We look among 10 crystals of four elements for one with a band gap of 1.006 eV, within 0.090 eV. Each candidate is calculated separately with LDA in GPAW 26.7.0. Each crystal structure was first relaxed with PBEsol, and the calculations started from these geometries. The table lists the mean atomic mass of the candidates, which is known in advance.

\begin{tabular}{lrr}
\hline
candidate & structure & mean atomic mass (u) \\
\hline
Al4BSbAs4 & Imm2 & 54.0 \\
Sr2LaNbO6 & Pmm2 & 50.3 \\
Sc3Ta3Al2N2 & Amm2 & 76.0 \\
MnFe2Ni5Pt4 & Pmmm & 103.4 \\
Ca2ZnMoO6 & I4/m & 33.7 \\
BaHf2SnO6 & P4/mmm & 70.9 \\
Cs2ScAsSe & P-6m2 & 92.9 \\
VCu3SeS3 & R3m & 52.1 \\
Ba2SrTi3O9 & P4/mmm & 43.3 \\
Li2PCN & I4mm & 14.2 \\
\hline
\end{tabular}

Earlier results for crystals of four elements show that those with a higher mean atomic mass mostly have a smaller band gap. We use this to decide which candidate to try next.

1. For Sc3Ta3Al2N2, the first crystal we calculate, the band gap is 0.000 eV.
2. With the value too low, the next choice is VCu3SeS3, which has a lower mean atomic mass of 52.1 u and gives 0.924 eV.

So this is the crystal we were looking for.